Search over strain along [0001] under uniaxial stress for a target minimum direct gap in RbBe2BO3F2 (R32)

We search for the strain along [0001] under uniaxial stress at which the minimum direct gap of RbBe2BO3F2 (R32) reaches 6.19 eV within 0.01 eV, using PBEsol calculations in Quantum ESPRESSO. The available settings are limited to -3, -2, -1 and 0 %.

A first run at 0 % gives a value of 6.08 eV. The result at the extreme setting lies below the target, which leaves settings on a single side. Of these, -2 % is the next to run, and it returns 6.19 eV. This lies within the tolerance of the target, and the search ends here.